# Finding the strain along [010] under uniaxial stress that gives Si2GeSnO8 (P2/m) the wanted volume per atom

Using PBE in GPAW, we search for the strain along [010] under uniaxial stress that gives Si2GeSnO8 (P2/m) a volume per atom of 9.621 Å³, within 0.005 Å³. Only the settings 0, +1, +2 and +3 % were available for the calculations.

The search begins at 0 %, with a result of 9.554 Å³. The value so far is too low. Since stretching a crystal usually gives it more volume, the next setting should lie on the side that corrects this, so we try +1 %, which gives 9.588 Å³. Going by a straight line through the last two runs, the target lies at about +2.0 %. So the next run is at +2 %, the nearest possible setting, which gives 9.622 Å³. Since the result now agrees with the target within the tolerance, no further runs are needed.